We want the band gap of GaAlN2 (P-4m2) to come to 2.597 eV, give or take 0.010 eV, by changing the strain along [001] under uniaxial stress. Each run is a calculation with PBE in VASP 6.6.1. Only the following settings are available for runs: -3, -1.5, 0, +1.5 and +3 %.

Starting at 0 %, we find 2.654 eV. The first value lies above the target. To learn which way to move, we add a run at -1.5 %, giving 2.711 eV. If the value changes linearly, the target lies at about +1.5 %. So we take +1.5 %, the nearest setting, and find 2.591 eV. This result is close enough to the target of 2.597 eV, and we stop here after three runs.

The following table gathers each run mentioned above, arranged in the order in which it was made.

| strain (%) | band gap (eV) |
|---|---|
| 0 | 2.654 |
| -1.5 | 2.711 |
| 1.5 | 2.591 |